Search over pressure for the lattice parameter c of Sb4Te5Se (Cm)

This search looks for the pressure that gives Sb4Te5Se (Cm) a lattice parameter c of 9.436 Å, with a tolerance of 0.040 Å. All runs use r2SCAN+D3(BJ) in VASP 6.6.1. Runs are available only at 0, 1, 2, 3 and 4 GPa.

At 0 GPa, the first result is 10.171 Å. So far the value was too high. The next setting, 2 GPa, lies on the side indicated by the fact that pressure usually shortens the lattice parameters. Its result was 9.603 Å.

By a straight line through the two latest values, the target lies at about 2.6 GPa. At 3 GPa, the nearest setting, the result is 9.453 Å. The value is close enough to the target, so no further run is needed. The search took three runs.

The complete sequence of runs is given in the following table.

```
pressure (GPa)   c (Å)
0               10.171
2                9.603
3                9.453
```